This entry searches 14 crystals that contain nitrogen for one with a longitudinal speed of sound of 5.289 km/s, within 0.300 km/s. Each candidate is calculated in turn with GFN1-xTB in tblite. Below is the mean atomic mass of each candidate, known beforehand.

```
candidate         mean atomic mass (u)
ScGa3N4 (Pm-3m)                   38.8
ScGa5N6 (Cm)                      39.8
HfSi4GeN8 (R3m)                   34.0
In6P5N (P31m)                     71.5
Si2PbN4 (I-42d)                   45.6
ZrTi5C2N2 (C2)                    38.3
TiSi4GeN8 (I-4)                   24.6
In4AsN3 (P-43m)                   72.0
Ti3CN2 (C2/c)                     30.6
Al5AsP3N (Imm2)                   31.7
Ga3InAsN3 (P3m1)                  55.1
B2PN (P3m1)                       16.7
B4As3N (P-43m)                    35.3
B6PN5 (Cm)                        13.8
```

Earlier results for crystals that contain nitrogen show that those with a higher mean atomic mass mostly have a lower longitudinal speed of sound, which helps guide the choice. The search starts with In4AsN3, which gives 3.841 km/s. To bring the value up, a crystal with a lower mean atomic mass is needed. In6P5N, with a mean atomic mass of 71.5 u, gives 4.580 km/s. That is below the target. Next comes Ga3InAsN3, with a lower mean atomic mass of 55.1 u, and it gives 4.620 km/s. The value falls short, so the search turns to ScGa5N6, whose mean atomic mass is lower at 39.8 u. Its result is 5.404 km/s. That matches 5.289 km/s within the tolerance, so this crystal is the one sought, found after four runs.